**Which biaxial strain in the (0001) plane gives CsAg3O2 (P-3m1) the wanted strain normal to the plane**

For CsAg3O2 (P-3m1), the biaxial strain in the (0001) plane is varied until the strain normal to the plane reaches 0.39 %, within 0.10 %. Each value comes from PET-OMat-S in UPET 0.3.1. Settings available for runs: -1.6, -0.8, +0.8 and +1.6 %. Intermediate values are not covered.

At +0.8 %, the calculation gives -0.56 %. The current result is too low, and a crystal that is stretched in a plane usually gets thinner across it. The search therefore moves to -0.8 % and obtains 0.40 %.

That is close enough to the target of 0.39 %, and no further runs are needed. By interpolation, the setting for exactly 0.39 % is about -0.783 %.